Matching a target maximum gap near the Fermi level within a set of germanium-doped crystals

Target: a maximum gap near the Fermi level of 1.747 eV, within 0.100 eV, among 17 germanium-doped crystals. Candidates are calculated one at a time with r2SCAN+rVV10 in the unnamed plane-wave code. The distance to the site's neighbours of each candidate is known from earlier calculations:

| candidate | crystal structure | defect | mean distance to neighbours (Å) |
|---|---|---|---|
| ZrSiO4 | I4_1/amd | Ge-doped, cell of 36 atoms | 1.7245 |
| In2S3 | R-3c | Ge-doped, cell of 30 atoms | 2.7223 |
| GaN | zinc blende | Ge-doped, cell of 54 atoms | 1.8924 |
| SiC2N4 | Pn-3m | Ge-doped, cell of 56 atoms | 1.6214 |
| SiS2 | Ibam | Ge-doped, cell of 48 atoms | 2.2157 |
| CdSe | wurtzite | Ge-doped, cell of 36 atoms | 2.6943 |
| In2Si2O7 | C2/m | Ge-doped, cell of 33 atoms | 2.1063 |
| SnSb4Te7 | P-3m1 | Ge-doped, cell of 36 atoms | 3.0276 |
| InGaZnO4 | R3m | Ge-doped, cell of 28 atoms | 1.8682 |
| AlAgO2 | Pna2_1 | Ge-doped, cell of 32 atoms | 1.7546 |
| ZrS2 | CdI2 type | Ge-doped, cell of 27 atoms | 2.8224 |
| Al3As2P | P3m1 | Ge-doped, cell of 24 atoms | 2.4526 |
| NbInO4 | P2/c | Ge-doped, cell of 24 atoms | 2.0080 |
| Bi3SbTe6 | R3m | Ge-doped, cell of 40 atoms | 3.0536 |
| SiC | P3m1 | Ge-doped, cell of 70 atoms | 2.1735 |
| Zn2GaNO2 | Cmc2_1 | Ge-doped, cell of 36 atoms | 1.8315 |
| MgCu2SiS4 | Pmn2_1 | Ge-doped, cell of 32 atoms | 2.2327 |

For germanium-doped crystals, earlier results indicate that maximum gaps near the Fermi level mostly fall as distances to the site's neighbours rise. Candidates are chosen accordingly. Starting with Ge-doped In2S3, the calculation gives 0.517 eV. The value is too low. Ge-doped MgCu2SiS4, with a smaller distance to the site's neighbours of 2.2327 Å, comes next and gives 1.777 eV. With a target of 1.747 eV, this crystal meets the criterion, and no further crystals are needed.